At what pressure does the lattice parameter c of B2PN (Pmm2) come to 5.0434 Å, within 0.0004 Å? To find out, calculations were run with rev-vdW-DF2 in Quantum ESPRESSO 7.5. Calculations are available only at the settings 0, 0.5, 1 and 1.5 GPa.

The first run, at 0 GPa, gives 5.0521 Å. It is established that pressure usually shortens the lattice parameters. Since the value so far is too high, the search moved to 0.5 GPa, where the calculation gave 5.0491 Å. A straight line fitted to the previous two runs crosses the target at about 1.45 GPa. The next calculation uses the closest available setting, 1.5 GPa, and yields 5.0434 Å. That result is within the tolerance, and the search is complete after three runs.

The table below lists all runs described above, in the order in which they were carried out.

| pressure (GPa) | c (Å) |
|---|---|
| 0 | 5.0521 |
| 0.5 | 5.0491 |
| 1.5 | 5.0434 |